## Adjusting biaxial strain in the (0001) plane to reach a target in-plane stress in Zn2SeS (P3m1)

Calculations with Stillinger-Weber in LAMMPS are used to find at which biaxial strain in the (0001) plane the in-plane stress of Zn2SeS (P3m1) equals 2.2 GPa, within 0.2 GPa. Calculations are available only at -1.6, -0.8, +0.8 and +1.6 %.

At +0.8 %, the first calculation gives 1.1 GPa. The value found up to this point is too low. More stretching needs more tensile stress, so the search moves to +1.6 %, where the result is 2.1 GPa. The result is within the tolerance, and with that the search is complete after two runs.